We seek the share of S replaced by Se at which AlGaS3 (Cm) has a lattice parameter b of 3.71 Å, within 0.01 Å. The answer comes from PBEsol calculations in GPAW. The calculations can be done at 0, 33.3, 50, 83.3 and 100 % only.

The first run, at 83.3 %, gives 3.76 Å. The value is too high. A single run gives no direction, so we try 100 %. The result is 3.80 Å. Drawing a straight line through the last two results gives about 62 %. The run at 50 %, the nearest setting, yields 3.71 Å. This is within the tolerance, and the search ends.